Here is the search for a longitudinal speed of sound of 3.8 km/s, within 0.1 km/s, among 10 crystals of four elements. The longitudinal speed of sound was calculated for one candidate at a time, with SevenNet-l3i5 in SevenNet. The table below gives the volume per atom for each candidate, taken from earlier calculations.

\begin{tabular}{lr}
\hline
candidate & volume per atom (Å³) \\
\hline
RbKMg2F6 (Fm-3m) & 13.7 \\
Ca2TiMnO6 (Fm-3m) & 11.3 \\
ZrSnPb2O6 (P4/mmm) & 14.5 \\
Ba3SrCl4F4 (I4mm) & 23.4 \\
Lu2GaInO6 (R3) & 12.6 \\
AlIn3Cu4O8 (C2/m) & 13.2 \\
NiRuSiGe (P2\_1) & 13.1 \\
LaRe2SiC (Cmcm) & 16.6 \\
Na2AlGaO4 (C2/m) & 10.2 \\
YBi3Se2O4 (Amm2) & 18.9 \\
\hline
\end{tabular}

Past results for crystals of four elements show the volume per atom and longitudinal speed of sound moving in opposite directions for the most part, with a larger volume per atom generally meaning a lower longitudinal speed of sound. That shaped the order of the search.

I started with Ca2TiMnO6, which came out at 8.4 km/s.

With the result too high, I turned to Ba3SrCl4F4, which has a larger volume per atom (23.4 Å³), and obtained 3.8 km/s.

This crystal fits the target, so no further candidates needed checking.